### A target work function and where to find it among films with (001) faces that contain silicon

The goal is a work function of 4.51 eV, within 0.03 eV, found among 12 films with (001) faces that contain silicon. The work function of each candidate is calculated in turn with PBEsol in VASP. We have the mean nearest-neighbour distance for all candidates from earlier calculations. They are listed here.

| candidate | crystal structure | film | mean nearest-neighbour distance (Å) |
|---|---|---|---|
| CoNiSi2(001) | P2_1 | 8.9 Å | 2.29 |
| TaAlSi(001) | – | 8 Å, Al at the surface | 2.67 |
| CoNi2PtSi4(001) | P2_1/m | 7.7 Å | 2.30 |
| CoSi(001) | P2_13 | 4.4 Å | 2.27 |
| CrFeSi2(001) | P2_1 | 13.5 Å | 2.28 |
| CoIrSiGe(001) | P2_1 | 4.7 Å | 2.37 |
| Ni3SiGe2(001) | – | 9 Å, Si at the surface | 2.29 |
| TaSiGe(001) | – | 8 Å, Ge at the surface | 2.65 |
| HfPdSi(001) | Pnma | 15.0 Å | 2.55 |
| W3Si4Ge2(001) | C2/m | 18.0 Å | 2.57 |
| TiSi2(001) | Cmcm | 7.1 Å | 2.45 |
| IrSi(001) | P2_13 | 9.5 Å | 2.42 |

In earlier results for films with (001) faces that contain silicon, the work function was mostly smaller where the mean nearest-neighbour distance was larger. This helps decide which candidate to try.

We start with CoSi(001) and get 4.71 eV. That is above the target. A crystal with a larger mean nearest-neighbour distance should help, so CoNi2PtSi4(001) (2.30 Å) is next, giving 5.15 eV. CoNi2PtSi4(001) went the wrong way, which shows that the mean nearest-neighbour distance alone does not settle it. Since the result is too high, we turn to HfPdSi(001), which has a larger mean nearest-neighbour distance (2.55 Å). It gives 3.93 eV. Drawing a straight line through the last two results, the target should lie near a mean nearest-neighbour distance of 2.43 Å. The closest remaining candidate is IrSi(001) (2.42 Å), which gave 4.77 eV. The linear estimate is a mean nearest-neighbour distance of about 2.46 Å. TiSi2(001), whose mean nearest-neighbour distance is 2.45 Å, comes nearest and gives 4.49 eV. That matches 4.51 eV within the tolerance, so this is our crystal.